**A search of crystals of three elements for a given formation energy**

The target is a formation energy of -1.805 eV/atom, within 0.060 eV/atom, among 12 crystals of three elements. Calculations with PBEsol in SIESTA 5.4.2 were done for one candidate at a time. The mean atomic mass of each candidate is already known and is listed in the table below.

```
candidate,mean atomic mass (u)
Sn2SeS3 (R-3m),69
BeInAs (P6_3/mmc),66
Mg4TeSe3 (Pm-3m),58
Hf2SiN3 (C2/m),71
MgZn2O3 (C2/m),34
Zn5SeS4 (I-4m2),53
TiNbN2 (I4_1/amd),42
LuH2Cl (P6/mmm),53
Na2SO4 (Fddd),20
Ti4CN (I-4m2),36
Sc2CO (P-6m2),29
Li2VSe2 (Fmm2),45
```

In earlier results for crystals of three elements, the mean atomic mass and the formation energy mostly rise together, with a higher mean atomic mass going with a higher formation energy, and this guided the choice.

1. The calculation for BeInAs, the first candidate, gives 0.061 eV/atom.
2. As this is too high, a crystal with a lower mean atomic mass was needed, and Na2SO4, at 20 u, gives -1.839 eV/atom.

This is close enough to -1.805 eV/atom to meet the tolerance, so this crystal is the one that was wanted.